For Na2WSnO6 (R-3), the biaxial strain in the (0001) plane is sought that gives a mean nearest-neighbour distance of 2.007 Å to within 0.002 Å. Each setting is evaluated with PET-OMAD-S in UPET. Because the runs were restricted to -1.5, -0.75, 0, +0.75 and +1.5 %, intermediate settings are not considered here.

Starting at -1.5 %, the calculation returns 2.002 Å. It is known that stretching a crystal usually moves its atoms apart. With the current value too low, the search therefore continues at 0 %, where the result is 2.018 Å.

Drawing a straight line through the two most recent results puts the target near -1.03 %. The closest setting that can be used, -0.75 %, yields 2.010 Å. The target 2.007 Å falls between the results for -1.5 % and -0.75 %, which are adjacent settings. Both miss the tolerance. Closest: -0.75 %, at 2.010 Å. A straight line between the two results crosses the target near -1.03 %.